Finding the pressure that gives NaEuZn2 (P4/mmm) a target lattice parameter c

We look for the pressure that brings the lattice parameter c of NaEuZn2 (P4/mmm) to 7.037 Å, with a tolerance of 0.020 Å. Each run uses PET-OMat-S in UPET. You can run the calculation only at 0, 1, 1.5 and 2 GPa.

At 0 GPa, the first calculation yields 7.327 Å. So far the result is too high. We know that pressure usually shortens the lattice parameters. This tells us which side to search, and the next run uses 1.5 GPa, which gives 7.048 Å. That meets the target within the tolerance. The search ends here, after two runs.